# Finding a wanted formation energy among crystals that contain molybdenum

Target: a formation energy of -0.5612 eV/atom, within 0.0800 eV/atom. The candidates are 12 crystals that contain molybdenum. Their formation energy is calculated one by one with PBEsol in VASP. The mean atomic mass needs no calculation here. The known values are listed below.

| candidate | structure | mean atomic mass (u) |
|---|---|---|
| TiMoN2 | Pmm2 | 42.96 |
| TiW2MoSi8 | Cmmm | 61.35 |
| W3MoSi4Ge4 | I4mm | 87.53 |
| Ir3Mo3SiGe2 | P-6 | 115.32 |
| TiMoPb2O6 | P4/mmm | 65.42 |
| Ta2Nb3MoC6 | P3m1 | 67.39 |
| ZrCuMoO6 | P4_2nm | 38.52 |
| Ti2Mo | P-3m1 | 63.89 |
| LiLaMo2O8 | I-4 | 38.81 |
| NiMoSi2 | P2_1 | 52.70 |
| Ti3Mo2N5 | I4/mmm | 40.55 |
| Ag3Ir3W4Mo2 | Pm | 152.29 |

Earlier results cover crystals that contain molybdenum. In them, a higher formation energy usually accompanies a higher mean atomic mass. That trend guides which candidate comes next.

1. The search starts with Ag3Ir3W4Mo2. The result is 0.1952 eV/atom.
2. The result is above the target. So a crystal with a lower mean atomic mass comes next: Ir3Mo3SiGe2, at 115.32 u. It yields -0.2499 eV/atom.
3. A linear estimate from the last two results points to a mean atomic mass near 89.46 u. The closest candidate left is W3MoSi4Ge4, with 87.53 u. Its result is -0.2590 eV/atom.
4. The result is too high. Next comes Ta2Nb3MoC6, with a lower mean atomic mass of 67.39 u. Its value is -0.5336 eV/atom.

This is the crystal sought. The search is complete.